PBEsol calculations in GPAW, one candidate at a time, are used to find which of 12 crystals of space group Amm2 has a formation energy of -0.591 eV/atom to within 0.070 eV/atom. The candidates and their mean nearest-neighbour distances, as found in earlier calculations, are as follows.

| candidate | mean nearest-neighbour distance (Å) |
|---|---|
| Al3GaSb4 | 2.6564 |
| Pd3PtRu2Si3 | 2.4112 |
| Ni3Au3Sn2 | 2.6721 |
| Mg3ZnSO3 | 2.1624 |
| ZrHfCo4SiGe3 | 2.3720 |
| Fe2CoMo3B3 | 2.2107 |
| Li4SiPbP4 | 2.4072 |
| TaWMoP3 | 2.4617 |
| Ti3Co2PtSi2Ge | 2.3998 |
| IrMoO5 | 1.8760 |
| Fe4Ge7Sn | 2.5009 |
| Hf2NbSnO8 | 2.0448 |

For crystals of space group Amm2, earlier results link mean nearest-neighbour distance and formation energy: where the mean nearest-neighbour distance is larger, the formation energy is mostly higher as well. This sets the order of the search.

Run 1, IrMoO5: -1.349 eV/atom. To bring the value up, Hf2NbSnO8 is chosen for its larger mean nearest-neighbour distance (2.0448 Å). Result: -2.784 eV/atom. Hf2NbSnO8 went the wrong way despite its mean nearest-neighbour distance, so the mean nearest-neighbour distance alone does not decide. Continuing. To bring the value up, Ni3Au3Sn2 is chosen for its larger mean nearest-neighbour distance (2.6721 Å). Result: -0.017 eV/atom. A linear estimate puts the target at a mean nearest-neighbour distance of about 2.5420 Å. Fe4Ge7Sn comes nearest with 2.5009 Å and yields -0.134 eV/atom. The result is too high. Moving to a smaller mean nearest-neighbour distance, ZrHfCo4SiGe3 at 2.3720 Å gives -0.603 eV/atom. This crystal is the one that was looked for, and the search ends.